Which share of In replaced by Al gives In4SbAsP2 (Pm) a lattice parameter a of 6.993 Å, within 0.020 Å? This is found by calculation, with PET-OMAD-S in UPET. The choice is restricted to 0, 25, 62.5, 87.5 and 100 %.

The first run, at 62.5 %, gives 7.166 Å. Too high. The direction is not yet known, so a second run is made at 0 %. It gives 7.462 Å. A straight line through the two latest points meets the target at roughly 99 %. Next is 100 %, the nearest available, giving 6.981 Å. This is close enough, and the search ends.

For reference, the runs above in the order they were made.

```
share replaced (%)  a (Å)
62.5                7.166
0                   7.462
100                 6.981
```